Crystals of space group P6_3/mmc that contain carbon: search for a prescribed volume per atom

This section describes a search among 10 crystals of space group P6_3/mmc that contain carbon for one whose volume per atom equals 15.9 Å³, within 0.2 Å³. Each candidate is calculated individually with MACE-MPA-0 in MACE.

The following table lists the candidates and their known mean atomic mass.

```
candidate,mean atomic mass (u)
InC,63.42
Zr3C2,59.54
V4AlC3,33.35
Ta2Al3C4,54.54
V2GeC,46.63
V2InC,57.18
V2GaC,45.90
V2AlC,35.22
YbC6,35.02
Nb2SnC,79.13
```

Previous calculations on crystals of space group P6_3/mmc that contain carbon show a tendency for the volume per atom to be larger when the mean atomic mass is higher. This tendency informs the choice of the next candidate. The first candidate is V2GeC, whose volume per atom comes out as 11.7 Å³. As the result is too low, a candidate with a higher mean atomic mass is taken next. For Nb2SnC (79.13 u), the calculation gives 16.1 Å³. The value agrees with the target of 15.9 Å³ within the tolerance, so this crystal is the one being looked for.